At which biaxial strain in the (110) plane does GeO2 (rutile) attain a basal-plane lattice thermal conductivity at 300 K of 28.13 W/(m K), within 0.50 W/(m K)? The question was addressed by a series of PET-OMat-S+D3(BJ) calculations in UPET 0.3.1. Calculations are available only at 0, +0.5, +1 and +1.5 %.

Starting at +1.5 % gave 24.94 W/(m K).
A value that was too low was obtained with the first run, which used an extreme setting. Settings on one side only are left to be tried. +0.5 % was run next and yielded 29.47 W/(m K).
Joining the last two results by a straight line puts the target at roughly +0.80 %. At +1 %, the nearest available setting, the result was 27.19 W/(m K).
No setting meets the target. The target of 28.13 W/(m K) lies between the results for the neighbouring settings +0.5 % and +1 %, but neither is within the tolerance. The closest result, 27.19 W/(m K), was obtained with +1 %. Linear interpolation between the two results reaches the target at about +0.79 %.